For 11 crystals of space group I-4m2, the mean nearest-neighbour distance is calculated successively with PBEsol in VASP until one is found with a value of 2.802 Å, within 0.040 Å. The table below gives the mean atomic mass, known in advance, for every candidate.

| candidate | mean atomic mass (u) |
|---|---|
| K2LaNdO4 | 53.2 |
| Al8Sb4AsP3 | 54.4 |
| In2CuPS2 | 64.7 |
| GeSb2Te2Se2 | 104.2 |
| Zn3TeS2 | 64.6 |
| Zn2CdTe3 | 104.3 |
| Si5Ge2C3 | 32.2 |
| Al4GaAs3N2 | 43.0 |
| NbAl2Ni | 51.4 |
| LuTaSi2O8 | 45.0 |
| B7As2N5 | 21.1 |

Earlier results for crystals of space group I-4m2 show that those with a higher mean atomic mass mostly have a larger mean nearest-neighbour distance, and this tendency guides the choice of candidates. The search begins with Al4GaAs3N2, for which the calculation gives 2.215 Å. The value lies below the target. The next candidate is therefore In2CuPS2, with a higher mean atomic mass of 64.7 u, and its calculation yields 2.408 Å. Since the value falls short of the target, the search turns to a crystal with a higher mean atomic mass, namely GeSb2Te2Se2 (104.2 u). The result is 2.877 Å. Taken together with the guiding rule, the results place the mean atomic mass of the desired crystal between 64.7 u and 104.2 u, in keeping with the target of 2.802 Å. No candidate yet to be examined has a mean atomic mass in this range, and the search therefore concluded without a result. Of the crystals computed, GeSb2Te2Se2 came closest, with 2.877 Å.